I looked for the biaxial strain in the (0001) plane that brings the volume per atom of Co2Ni3Cu2 (R3m) to 11.02 Å³, within 0.02 Å³, using PBE in the unnamed code and trying one setting after another. Runs are possible only at -3, -2, -1 and 0 %, so that is the set of settings to choose from.

I started at −2 % and got 10.86 Å³.

Since the value was too low and stretching a crystal usually gives it more volume, the sensible next step was −1 %. It gave 11.02 Å³.

Since this lies within the tolerance, the search was complete after two runs.